**Which of the crystals of space group P1 reaches the target volume per atom**

The study searches 9 crystals of space group P1 for one with a volume per atom of 28.03 Å³, within 0.60 Å³. We compute the volume per atom for one candidate after another, using PBE in VASP.

For every candidate, we know the mean atomic mass in advance, as the table shows.

| candidate | mean atomic mass (u) |
|---|---|
| BeH2 | 3.68 |
| Mg2CdSe3 | 66.32 |
| K2NaBCl6 | 32.47 |
| In3P2 | 81.28 |
| NaTbBr4 | 83.59 |
| GaP2 | 43.89 |
| Pb4TeSe3 | 149.16 |
| Zn3CdTe4 | 102.37 |
| TiSi16 | 29.25 |

Earlier results for crystals of space group P1 show that those with a higher mean atomic mass mostly have a larger volume per atom. This guides the choice of candidates.

For NaTbBr4, the first candidate, we obtain a volume per atom of 34.99 Å³.

The result exceeds the target. We therefore pick GaP2, whose mean atomic mass is lower at 43.89 u, and obtain 16.63 Å³.

From a linear estimate, the target lies at a mean atomic mass of about 68.54 u. Among the candidates left, Mg2CdSe3 is closest with 66.32 u, giving 27.89 Å³.

It is the crystal the search is after, so no further candidate is checked.